## Finding the shear strain between [1-100] and [11-20] that gives BN (P6_3/mmc) the wanted maximum zone-centre phonon frequency without LO shift

The question here is what shear strain between [1-100] and [11-20] brings the maximum zone-centre phonon frequency without LO shift of BN (P6_3/mmc) to 1359.2 cm⁻¹, to within 1.0 cm⁻¹. Calculations with rev-vdW-DF2 in VASP answer it. The runs are limited to the following settings: 0, +1.12, +2.25 and +3.38 %.

The first calculation, at 0 %, gives 1345.6 cm⁻¹. First run: an extreme setting, and the value is too low. There is nothing further out in that direction, so the search moves the other way. +1.12 % gives 1352.8 cm⁻¹. A straight line through the last two runs reaches the target at about +2.1 %. The nearest available setting is +2.25 %, which gives 1359.5 cm⁻¹. Close enough to the target of 1359.2 cm⁻¹. Done after three runs.